**Data for crystals that contain niobium: locating a given density of states near the Fermi level**

This section records a search among 9 crystals that contain niobium for one with a density of states near the Fermi level of 0.9 states/eV per atom, with a tolerance of 0.1 states/eV per atom. Candidates are calculated one after another with PBEsol using GPAW 26.7.0.

Earlier calculations provide the mean nearest-neighbour distance of every candidate, as listed in the following table.

```
candidate,structure,mean nearest-neighbour distance (Å)
NbC,rock salt,2.221
Nb2W2CN,P4mm,2.154
NbInS4,R-3m,2.548
Hf2TaNbSi4,Pmmm,2.645
TaNbSiC,Pmm2,2.345
TiTa2NbC4,Cm,2.189
Nb2Al,P6_3/mmc,2.688
NbMo,R-3m,2.711
TiNb3N4,Pmm2,2.163
```

Previous work on crystals that contain niobium shows that a larger mean nearest-neighbour distance usually goes with a higher density of states near the Fermi level. Within crystals that contain niobium, this serves as a guide when choosing which candidate to calculate.

The first candidate is TiNb3N4, with a density of states near the Fermi level of 0.4 states/eV per atom. The result is below the target, which points to a crystal with a larger mean nearest-neighbour distance. NbMo, whose mean nearest-neighbour distance is 2.711 Å, gives 0.9 states/eV per atom. The crystal sought has therefore been found, after two runs.